## Finding the pressure that gives AlGa6InSb8 (F-43m) a chosen mean nearest-neighbour distance

For AlGa6InSb8 (F-43m), we look for the pressure at which the mean nearest-neighbour distance equals 2.6834 Å within 0.0020 Å. Each run uses PBE in CP2K. The setting must come from the list 0, 0.5, 1, 1.5 and 2 GPa, as these are the only values at which a run is possible.

We begin at 0 GPa and obtain 2.7112 Å. So far the value is too high. Given that pressure usually brings the atoms closer together, the search turns to 0.5 GPa, where the calculation yields 2.7017 Å. Drawing a straight line through the last two results, we expect the target at about 1.46 GPa. The nearest setting we can use is 1.5 GPa, which yields 2.6837 Å. This meets the target 2.6834 Å within the tolerance and ends the search after three runs.